Using CP2K with PBE, we locate the biaxial strain in the (001) plane at which SrCaCu2O4 (I4/mmm) reaches a mean nearest-neighbour distance of 2.1245 Å to within 0.0020 Å. The available settings are limited to -1, -0.5, 0, +0.5 and +1 %.

The search begins at +1 %, which gives 2.1432 Å.

The current value is too high. Since stretching a crystal usually moves its atoms apart, the next run uses +0.5 % and gives 2.1344 Å.

A linear estimate from the last two runs places the target near -0.06 %. We run the closest available setting, 0 %, and obtain 2.1257 Å.

The search therefore ends after three runs, since the result falls within the tolerance.